The search covers 11 crystals that contain ruthenium and stops at one whose density of states near the Fermi level is 1.058 states/eV per atom, within 0.030 states/eV per atom. Calculations use optB88-vdW in SIESTA, one candidate per run. Before these calculations, all structures had been relaxed with PBE. The mean atomic mass of each candidate is already known and is listed below.

```
candidate	structure	mean atomic mass (u)
Ba2ZrRuO6	Fm-3m	56.29
AlCdCoRu	P4mm	74.85
CoRu3Si4	Pm	59.31
AlGaCoRu	P4mm	64.18
NiRu	Cmmm	79.88
Sr2TiRuO6	I4/m	42.02
AlInCoRu	P4mm	75.45
Al2RuB6	R-3m	24.43
Ba2TaRuO6	Fm-3m	65.27
Zr2CoNi2RuSi4	C222	57.22
Sc2CoRuO6	C2/m	34.59
```

Earlier results for crystals that contain ruthenium show that those with a higher mean atomic mass mostly have a higher density of states near the Fermi level. The search uses this to choose the next candidate.

The search starts with Zr2CoNi2RuSi4, which gives 0.535 states/eV per atom. Too low. The next candidate, NiRu, has a higher mean atomic mass of 79.88 u and gives 1.831 states/eV per atom. The linear estimate from the last two results is a mean atomic mass of about 66.36 u. The closest remaining candidate is Ba2TaRuO6, with 65.27 u. It gives 0.372 states/eV per atom. Linear estimate from the last two results: a mean atomic mass of about 72.14 u. Nearest candidate left: AlCdCoRu, with 74.85 u, giving 1.056 states/eV per atom. That is within the tolerance, which ends the search with this crystal.